We want to find the biaxial strain in the (001) plane at which Ge2N2O (Cmc2_1) has a density of 4.26 g/cm³, within 0.01 g/cm³. The runs are done with PBE in GPAW 26.7.0. Keep in mind that calculations are available only at 0, +0.5, +1 and +1.5 %, so the answer has to be one of these settings.

The calculation at 0 % comes out at 4.38 g/cm³. So far the result is too high. Recall that stretching a crystal usually lowers its density. Following that, we try +1 % next and obtain 4.30 g/cm³. A linear estimate from the last two points puts the target near +1.50 %. We take the closest setting, +1.5 %, and obtain 4.26 g/cm³. The target is met within the tolerance, and the search is complete.